This section looks for one among 12 crystals of space group P6_3/mmc with a transverse speed of sound of 4.5 km/s, within 0.1 km/s. Candidates are calculated one at a time with PBEsol in the unnamed code.

The following table collects known values. It lists the mean nearest-neighbour distance of each candidate, as found in earlier calculations.

| candidate | mean nearest-neighbour distance (Å) |
|---|---|
| NbNi3 | 2.493 |
| Rb3Mo2Cl9 | 2.619 |
| Ti3SiC2 | 2.190 |
| Ni3Pd | 2.481 |
| Ti2Zn | 2.619 |
| Rb3Cr2Cl9 | 2.542 |
| Mg2PtSn | 2.702 |
| CdWN2 | 2.190 |
| ScInCu | 2.735 |
| ZrAlNi2 | 2.496 |
| Rb3W2Cl9 | 2.622 |
| Ti2AlB | 2.354 |

Earlier work on crystals of space group P6_3/mmc gives a rule. A larger mean nearest-neighbour distance mostly means a lower transverse speed of sound. The search follows this rule.

1. The first candidate is Rb3Cr2Cl9. Its transverse speed of sound comes out as 1.5 km/s.
2. Since this is too low, Ti3SiC2 is chosen next. Its mean nearest-neighbour distance, 2.190 Å, is smaller. It gives 5.7 km/s.
3. A linear estimate from the last two results places the target near a mean nearest-neighbour distance of 2.291 Å. The closest remaining candidate is Ti2AlB (2.354 Å). It gives 4.5 km/s.

This crystal fits. Three runs were made in all.